Picking one of the crystals of three elements by its mean nearest-neighbour distance

We look for a mean nearest-neighbour distance of 2.47 Å, within 0.03 Å, among 13 crystals of three elements. The mean nearest-neighbour distance is calculated with PBEsol in VASP 6.6.1, one candidate at a time. The mean atomic mass is already known for every candidate. Here it is:

```
candidate              mean atomic mass (u)
BeB12C2 (R-3m)                        10.85
MnPdSb (half-Heusler)                 94.37
Ba3P2S8 (P-3m1)                       56.19
Ge9Sn4C3 (P3m1)                       72.78
TaNb3C4 (Pm-3m)                       63.46
ZrNiGe (P6_3mc)                       74.18
Fe3NiAs4 (Pm)                         65.74
B4As3N (P-43m)                        35.25
Al4AsP3 (R3m)                         34.47
HfW2O6 (C2)                           71.35
VGaC2 (P3m1)                          36.17
CaAuAs (P6_3/mmc)                    103.99
LiZn2Ru (Heusler)                     59.69
```

Earlier results give us a rule of thumb for crystals of three elements. When the mean atomic mass is higher, the mean nearest-neighbour distance is mostly larger too. This guides which candidate we try.

1. First up is VGaC2, with a mean nearest-neighbour distance of 1.94 Å.
2. That is too low. So next we pick a crystal with a higher mean atomic mass: Ge9Sn4C3, at 72.78 u. It gives 2.24 Å.
3. From the last two results, a straight line points to a mean atomic mass of roughly 100.85 u. We take CaAuAs, with 103.99 u, as the closest. It gives 2.76 Å.
4. A straight line through the last two results puts the target at a mean atomic mass of about 86.58 u. Of the crystals left, MnPdSb comes nearest, at 94.37 u. It gives 2.65 Å.
5. Draw a straight line through the last two results. It reaches the target near a mean atomic mass of 78.63 u. The closest remaining candidate is ZrNiGe (74.18 u), and it gives 2.49 Å.

This is the crystal we were looking for.